Finding the pressure that gives SiS2 (CdI2 type) a target mean nearest-neighbour distance

For SiS2 (CdI2 type), the mean nearest-neighbour distance should come to 2.3133 Å, within 0.0020 Å. Calculations with rev-vdW-DF2 in Quantum ESPRESSO 7.5 determine the pressure needed. Calculations are available only at the following settings: 0, 2, 4 and 8 GPa.

The search begins at 4 GPa, with a result of 2.3032 Å.

So far the result is too low. It is known that pressure usually brings the atoms closer together. The search therefore continues with 2 GPa and obtains 2.3125 Å.

Here the result meets the tolerance, and the search ends.